Using PBEsol in the unnamed plane-wave code, we look for the biaxial strain in the (110) plane that brings the mean nearest-neighbour distance of Ga2TeS2 (I4_1md) to 2.3414 Å, allowing a tolerance of 0.0006 Å. It should be kept in mind that the calculations were restricted to -0.75, 0, +0.75 and +1.5 %.

We begin at 0 %, where the calculation yields 2.3454 Å.

The current value is too high, and the physics offers a clear guide here: stretching a crystal usually moves its atoms apart. Following this, the search turns to -0.75 %, where the value is 2.3418 Å.

This meets the target of 2.3414 Å within the tolerance, which concludes the search after two runs.